Selecting from crystals that contain antimony by transverse speed of sound

Target: transverse speed of sound of 1.979 km/s ± 0.020 km/s among 8 crystals that contain antimony. Candidates are calculated one by one with PET-OMAD-S in UPET. The mean atomic mass is already known for every candidate:

| candidate | structure | mean atomic mass (u) |
|---|---|---|
| Ga3InSb4 | P-43m | 101 |
| Ga2SbP | I-42d | 73 |
| LiZr4CuSb6 | I-42m | 97 |
| Al8Bi2SbAs5 | I-42m | 71 |
| Al3GaSbAs2P | Pm | 57 |
| Al2In2SbAs3 | Fmm2 | 79 |
| In5Sb3As2 | Imm2 | 109 |
| KSbO3 | R-3 | 42 |

Among crystals that contain antimony, a higher mean atomic mass has mostly gone with a lower transverse speed of sound in earlier results. The search uses this to pick candidates. The first candidate is Al3GaSbAs2P. Its transverse speed of sound comes out as 2.914 km/s. Too high, so a crystal with a higher mean atomic mass is next: In5Sb3As2 (mean atomic mass 109 u). It gives 1.968 km/s. That is within the tolerance around the target of 1.979 km/s, so this crystal is the answer. The search took two runs.